### A wanted volume per atom for LaAlO3 (cubic perovskite) by adjusting the biaxial strain in the (001) plane

At which biaxial strain in the (001) plane does the volume per atom of LaAlO3 (cubic perovskite) reach 10.759 Å³, within 0.020 Å³? Runs with r2SCAN+D4 in VASP answer this. The available settings are -0.8, 0, +0.8 and +1.6 %. No other setting can be run.

A first run at +1.6 % yields 10.977 Å³. It is known that stretching a crystal usually gives it more volume. Because the current value is too high, the next run used +0.8 % and obtained 10.865 Å³. A straight line through the last two runs reaches the target at about +0.04 %. The nearest available setting, 0 %, gives 10.754 Å³. That result is within the tolerance, and the search stops after three runs.